The band gap of ZrSiO4 (I4_1/amd) was to be brought to 4.793 eV, within 0.020 eV, by choice of the pressure. The runs used WC in SIESTA 5.4.2. Relaxation of the structures had been done with PBEsol, ahead of the calculations listed here. The set of settings was fixed in advance at 0, 5, 10 and 20 GPa, so runs could be made at these values only.

The search began at 20 GPa, which gave 4.973 eV. After the first run at an extreme setting gave a value that was too high, the search was limited to settings on one side. The result for 5 GPa was 4.686 eV. A linear estimate from the last two runs put the target at about 10.6 GPa. The run was made at 10 GPa, the nearest available, and gave 4.789 eV. This was within the tolerance, and the search ended after three runs.